This entry searches 9 sheets that contain zinc for one whose electron affinity is 3.676 eV to within 0.040 eV. Candidates are calculated one after another with HSE06@PBE, using GPAW 26.7.0. All structures were first relaxed with PBE+D3(BJ), and the properties were then calculated on those geometries.

The table below lists the band gap for each candidate, taken from earlier calculations.

```
candidate          form  band gap (eV)
MgZnBr4        3 layers          4.621
ZnCdCl4    single layer          5.430
ZnGeBr6        2 layers          2.425
ZnPS3      single layer          3.377
ZnCd3Se4       2 layers          2.201
MgZnH4O4   single layer          4.363
ZnCdBr4    single layer          4.465
MgZnI4     single layer          2.938
ZnCd2Cl6       2 layers          5.160
```

Earlier results for sheets that contain zinc point to a tendency for the electron affinity to be smaller when the band gap is larger, and the search makes use of this.

The first candidate is ZnCdCl4, with a calculated electron affinity of 3.379 eV. As the result is too low, the search moves to a smaller band gap and takes ZnCd2Cl6 (5.160 eV), which comes out at 3.695 eV. The value is close enough to the target of 3.676 eV, so the search ends with this crystal.